The question here is which of 11 crystals of two elements has a bulk modulus of 43.9 GPa, to within 7.0 GPa. I calculated the bulk modulus of the candidates one after another with r2SCAN, using VASP.

The mean nearest-neighbour distance of every candidate is known from earlier calculations and is given in the following table.

| candidate | structure | mean nearest-neighbour distance (Å) |
|---|---|---|
| ZrMo2 | cubic Laves | 2.8416 |
| ThPt3 | Cu3Au type | 2.9835 |
| BiO2 | I4_1/amd | 2.2191 |
| AlAg | P4/mmm | 2.8114 |
| InAu | NiAs type | 2.8302 |
| AlAu | R-3m | 2.6955 |
| Li3Sb | Fm-3m | 2.8308 |
| Nb2C | CdI2 type | 2.1970 |
| Nb3Pt | Pm-3n | 2.6603 |
| BaS | rock salt | 3.2257 |
| CsP2 | cubic Laves | 3.1302 |

Earlier results for crystals of two elements show that those with a larger mean nearest-neighbour distance mostly have a lower bulk modulus. I used this trend to guide the choice of candidates. The search opened with BiO2, which yielded 114.0 GPa. Since the result is above the target, the next candidate was Nb3Pt, with a larger mean nearest-neighbour distance of 2.6603 Å. This gave 217.5 GPa. With Nb3Pt, the value went the wrong way, despite the rule of thumb. I conclude that the mean nearest-neighbour distance is not all that counts, and I continued with the remaining candidates. Since the result is above the target, the next candidate was BaS, with a larger mean nearest-neighbour distance of 3.2257 Å. This gave 44.3 GPa. With this result inside the tolerance, I identified this crystal as the one sought.